Exercise: which of 15 films with (11-20) faces has a surface energy of 0.506 J/m², within 0.080 J/m²? The surface energy is calculated with MACE-MPA-0 in MACE, one candidate at a time. The table lists the mean nearest-neighbour distance for each candidate. These values come from earlier calculations.

```
candidate          crystal structure    film  mean nearest-neighbour distance (Å)
Nb2CN(11-20)                    R-3m   7.8 Å                               2.1333
MoSiC2(11-20)                   P3m1   9.3 Å                               1.8901
GaAs(11-20)                 wurtzite   8.0 Å                               2.4627
MgZnCdTe3(11-20)                P3m1   4.5 Å                               2.6881
In3Sb2As(11-20)                 P3m1   4.5 Å                               2.7285
GaBSb2(11-20)                   P3m1   6.0 Å                               2.2787
V6Mo(11-20)                      R-3  16.7 Å                               2.5130
SnC(11-20)                      P3m1   7.2 Å                               1.9065
TiMoN2(11-20)                  P-6m2   7.1 Å                               2.0491
CdHg2Te2Se(11-20)               P3m1   9.2 Å                               2.7433
CoPt(11-20)                     R-3m   4.1 Å                               2.5218
Si2GeC(11-20)                    R3m   6.7 Å                               2.0118
AlCuTe2(11-20)                  P3m1   6.4 Å                               2.5939
TaSiC2(11-20)                    R3m   6.4 Å                               1.8808
AlGaInAs3(11-20)                P3m1   8.3 Å                               2.4946
```

What do earlier results tell us? For films with (11-20) faces, the surface energy is mostly lower when the mean nearest-neighbour distance is larger. We pick candidates with this in mind.

1. First we calculate MgZnCdTe3(11-20). This gives 0.184 J/m².
2. This is too low. So we pick a crystal with a smaller mean nearest-neighbour distance: AlCuTe2(11-20), with 2.5939 Å. It gives 0.175 J/m².
3. For AlCuTe2(11-20) the value moved the wrong way. The rule of thumb fails here. The mean nearest-neighbour distance alone does not decide the result. We continue. We are too low. A crystal with a smaller mean nearest-neighbour distance should help. AlGaInAs3(11-20) has 2.4946 Å and gives 0.501 J/m².

The search ends here, since this crystal is the one we looked for.